**The mean nearest-neighbour distance of crystals that contain titanium: locating a target value**

Among 10 crystals that contain titanium, one is to be found whose mean nearest-neighbour distance equals 2.07 Å within a tolerance of 0.01 Å. The candidates are calculated one after another, with SevenNet-0+D3(BJ) in SevenNet.

The mean atomic mass of each candidate is already known and is listed below.

```
candidate    structure  mean atomic mass (u)
TiP2O6F2         P-3m1                    22
HfTiBrN2Cl          Pm                    62
BaSrTi2O6         Amm2                    42
LiTi2BiO6       P4/mmm                    41
TiO2            rutile                    27
Ti5SiN8          F-43m                    27
Mg2TiSiO6           R3                    22
SrTiO3             R3m                    37
HfTi2Ni3Sn3       Imm2                    90
Ba2ZrTiO6        Fm-3m                    51
```

Earlier results for crystals that contain titanium show that those with a higher mean atomic mass mostly have a larger mean nearest-neighbour distance. This is used to guide the choice of the next candidate.

A first calculation is made for Mg2TiSiO6, giving 1.86 Å. The value lies below the target. A candidate with a higher mean atomic mass is therefore needed, and LiTi2BiO6, with 41 u, is calculated, giving 2.08 Å. This crystal meets the target within the tolerance, and no further candidates are examined after two runs.